Search over biaxial strain in the (11-20) plane for the in-plane stress of CoO (R-3m)

CoO (R-3m), in-plane stress. Want -3.73 GPa, within 0.80 GPa. Will scan biaxial strain in the (11-20) plane. PBEsol calculations in Quantum ESPRESSO. Settings are limited to -2, -1, +1 and +2 %. Other values cannot be run.

Initial setting +2 %. Got 7.78 GPa. The result is too high. From physics, more stretching needs more tensile stress. So the search goes to -1 %. It gives -3.82 GPa.

This meets the target of -3.73 GPa. Done after two runs. Between the runs, -3.73 GPa is reached at about -0.98 % by interpolation.